# Selection of a crystal by density from crystals that contain niobium

Which of 13 crystals that contain niobium has a density of 3.607 g/cm³, within 0.400 g/cm³, is determined with RPBE in SIESTA 5.4.2, the density being calculated for one candidate at a time. Values of the mean atomic mass are known for all candidates and are summarised below.

```
candidate         structure  mean atomic mass (u)
Ba2YNbO6              Fm-3m                  55.2
TaNbMo                 I4mm                 123.3
Nb2AsP                 Imm2                  72.9
Ba2LaNbO6             Fm-3m                  60.2
NbAl5                P6_322                  38.0
NbCu              CsCl type                  78.2
ZrNbCl6               Fm-3m                  49.6
TaNbC                   R3m                  95.3
TiNbCl6               Fm-3m                  44.2
BaNbO3     cubic perovskite                  55.6
NbWMo                  I4mm                 124.2
TaNbC                  P3m1                  95.3
NbIrRu2             Heusler                 121.8
```

It is known from earlier results for crystals that contain niobium that the density is mostly higher when the mean atomic mass is higher. The search is directed accordingly. As the first candidate, TaNbC (R3m) is calculated, and its density comes out as 11.006 g/cm³. This is too high, so a crystal with a lower mean atomic mass is taken next: NbAl5, with 38.0 u. It gives 3.833 g/cm³. The crystal sought is thus found after two runs.